Among 10 crystals that contain indium, which one reaches a minimum direct gap of 0.604 eV, within 0.080 eV? Calculations with PBE0+D3(BJ) in the unnamed plane-wave code go through them one at a time. Before these calculations, the crystal structures were relaxed with PBE. The mean atomic mass of each candidate is already known and is listed below.

```json
[
  {"candidate": "In2O3 (C2/m)", "mean atomic mass (u)": 55.5},
  {"candidate": "InCuSe2 (I-42d)", "mean atomic mass (u)": 84.1},
  {"candidate": "Y2ScInN4 (I-4m2)", "mean atomic mass (u)": 49.2},
  {"candidate": "Sc2Ga3InN6 (Cm)", "mean atomic mass (u)": 41.5},
  {"candidate": "Zn2Al3InO8 (Cm)", "mean atomic mass (u)": 32.5},
  {"candidate": "Ga3InAs4 (R3m)", "mean atomic mass (u)": 78.0},
  {"candidate": "LiInSe2 (I-42d)", "mean atomic mass (u)": 69.9},
  {"candidate": "In3AsP2 (P3m1)", "mean atomic mass (u)": 80.2},
  {"candidate": "KInSe2 (I-42d)", "mean atomic mass (u)": 78.0},
  {"candidate": "Ga3InSb4 (R3m)", "mean atomic mass (u)": 101.4}
]
```

Earlier results for crystals that contain indium show that those with a higher mean atomic mass mostly have a smaller minimum direct gap, which helps guide the choice.

For the first candidate, Y2ScInN4, the calculated minimum direct gap is 2.563 eV.

That is too high, so a crystal with a higher mean atomic mass is next: InCuSe2, whose mean atomic mass is 84.1 u. It gives 1.238 eV.

Using a linear estimate, a mean atomic mass of about 100.8 u should hit the target. The best match left is Ga3InSb4, with 101.4 u, and its result is 0.632 eV.

This crystal fits the target, and the search ends here.